I look among 10 crystals of space group R32 for one with a maximum zone-centre phonon frequency without LO shift of 660.0 cm⁻¹, within 20.0 cm⁻¹. Each candidate is calculated separately with MACE-MPA-0 in MACE.

The mean atomic mass is known for all candidates. The table below shows it.

```
candidate   mean atomic mass (u)
GaCu3O3                       44
Nb3CN2                        53
SrTiAl2O6                     29
CaHfAl2O6                     37
SnSiO3                        39
NaLiNb2O6                     31
Pd5Sn                        108
YAl2BO6                       25
SrHf3O6                       72
Ga3InB4O12                    28
```

Earlier results for crystals of space group R32 show that those with a higher mean atomic mass mostly have a lower maximum zone-centre phonon frequency without LO shift. I use this to choose the next candidate.

The first candidate is Nb3CN2, and its maximum zone-centre phonon frequency without LO shift comes out as 505.9 cm⁻¹.

Since the value is too low, I move to SnSiO3, whose mean atomic mass is lower at 39 u. The result is 730.3 cm⁻¹.

By a straight line through the two latest results, the target should lie at a mean atomic mass near 43 u. The remaining crystal closest to this is GaCu3O3 (44 u). Its result is 654.6 cm⁻¹.

The result for GaCu3O3 is 654.6 cm⁻¹, which meets the target. I stop here after three runs.